### Choosing the biaxial strain in the (0001) plane that gives CdCl2 (R-3m) a target minimum direct gap

The minimum direct gap of CdCl2 (R-3m) is to be brought to 3.498 eV, within 0.010 eV, by choosing the biaxial strain in the (0001) plane. Calculations use PBE+D3(BJ) in VASP 6.6.1. Only the settings -1, 0, +1 and +2 % are available for calculation.

The first run, at 0 %, gives 3.620 eV.

The value is too high. The direction is not yet known, so a further run is made at +2 %. It yields 3.383 eV.

From a straight line through the last two results, the target lies at about +1.0 %. The next run is at +1 % and gives 3.502 eV.

This is within the tolerance. The search is complete.